This search looked for a crystal among 13 crystals with the cubic perovskite structure that contain oxygen whose lattice parameter a was 4.166 Å to within 0.020 Å. Each candidate was calculated separately with SevenNet-l3i5 in SevenNet 0.13.0. The candidates and their known mean atomic mass were as follows.

```
candidate  mean atomic mass (u)
YAlO3                     32.78
CaSbO3                    41.97
CaVO3                     27.80
AlInO3                    37.96
NiBiO3                    63.13
LaAlO3                    42.78
LaNbO3                    55.96
RuBiO3                    71.61
LaGaO3                    51.33
SnPbO3                    74.78
TiGeO3                    33.70
HfPbO3                    86.74
TaAgO3                    67.36
```

Earlier results for crystals with the cubic perovskite structure that contain oxygen showed that those with a higher mean atomic mass mostly had a larger lattice parameter a. This guided the choice of candidates.

TaAgO3 was calculated first and gave 3.999 Å. To bring the value up toward the target, HfPbO3 was taken next for its higher mean atomic mass of 86.74 u. The result was 4.156 Å. This crystal was accepted as the one sought, which ended the search.